We ask at which pressure the effective electron mass of ScAlO3 (R-3c) reaches 2.038 mₑ, within 0.004 mₑ. We answer this with PBEsol calculations in the unnamed code. Calculations are available only at 0, 5, 10 and 20 GPa.

The initial setting is 0 GPa. It yields 2.079 mₑ.
At the edge of the available range, the first setting gives a value above the target. The search is thus restricted to one side. Setting 10 GPa is tried next and yields 2.040 mₑ.
The search is complete after two runs, as this result lies within the tolerance.